## Search for the biaxial strain in the (001) plane that yields a specified lattice thermal conductivity at 300 K in LiZnAs (half-Heusler)

The aim is to identify the biaxial strain in the (001) plane for which the lattice thermal conductivity at 300 K of LiZnAs (half-Heusler) equals 9.23 W/(m K) to within 0.10 W/(m K). This is addressed by calculations with UPET at the PET-OMat-S+D3(BJ) level. Only the settings -3, -2, -1 and 0 % could be sampled in the runs.

Starting at 0 %, the calculation yields 8.08 W/(m K).

With the first run placed at the extreme setting and its value too low, all remaining candidates lay on one side. Of these, −1 % was calculated next and yielded 9.18 W/(m K). Since the deviation from 9.23 W/(m K) is within the tolerance, this setting was accepted and the search was terminated after two runs.